Target: a density of 5.9 g/cm³, within 0.2 g/cm³, among 15 crystals that contain oxygen. Calculations are PBE in VASP 6.6.1, one candidate per run.

Candidates with their mean atomic mass, known in advance:

```
candidate          mean atomic mass (u)
Li2Zr2O3 (P4/mmm)                 34.90
Sb2Te2O3 (R-3m)                   78.10
LiTaO2 (Cmmm)                     54.97
Mg4BrO3 (P-43m)                   28.14
SnO (WC type)                     67.35
La2O (I4_1/amd)                   97.94
LiTaO3 (R3c)                      47.18
ZrPbO4 (F-43m)                    60.40
SrVAlO4 (F-43m)                   32.79
Zn3O (P6_3/mmc)                   53.03
Cu5SnO2 (P-3m1)                   58.55
HfO3 (Pm-3n)                      56.62
CdSi4O (F-43m)                    40.12
SnO3 (Pmmm)                       41.68
Mg3Zn2O (Cmmm)                    36.61
```

From what I have seen before for crystals that contain oxygen, the mean atomic mass and the density tend to rise together. I pick candidates on that basis. Starting with La2O, I get a density of 6.7 g/cm³. That is too high, so next is a crystal with a lower mean atomic mass: Sb2Te2O3, at 78.10 u. It gives 7.3 g/cm³. Sb2Te2O3 went the wrong way, contrary to the rule of thumb. Clearly the mean atomic mass is not the only factor. To bring the value down I chose SnO, whose mean atomic mass of 67.35 u is lower. Its result is 5.9 g/cm³. Close enough to 5.9 g/cm³. This is the one.